This search covers 14 crystals of space group Pm-3m and targets a volume per atom of 29.49 Å³ within 3.00 Å³. The volume per atom is calculated for each candidate in turn, with PBEsol in the unnamed code.

For all candidates, the mean atomic mass is known in advance:

```
candidate  mean atomic mass (u)
PdCu3N                     62.2
Mn3SiN                     41.4
Rb                         85.5
Mn3SnN                     59.5
Mn3GeN                     50.3
Cu                         63.5
Re                        186.2
C                          12.0
Te                        127.6
Pd3PbC                    107.7
I                         126.9
Ni3CuN                     50.7
Co4N                       49.9
Cs                        132.9
```

Earlier results for crystals of space group Pm-3m show that those with a higher mean atomic mass mostly have a larger volume per atom, which guides our choice among them. The first candidate is Cs, with a volume per atom of 119.28 Å³. The value is above the target. The next candidate should have a lower mean atomic mass. C has 12.0 u, and it gives 5.46 Å³. A straight line through the last two results puts the target at a mean atomic mass of about 37.5 u. The closest remaining candidate is Mn3SiN (41.4 u), which gives 9.94 Å³. Since the value falls short, we try Cu, whose mean atomic mass is higher at 63.5 u. It gives 13.13 Å³. The result is below the target. Next is Pd3PbC, with a higher mean atomic mass of 107.7 u, giving 15.04 Å³. The value is too low, and Te, having a higher mean atomic mass of 127.6 u, is therefore examined. It gives 31.26 Å³. This crystal fits the search, and no further candidates need to be checked.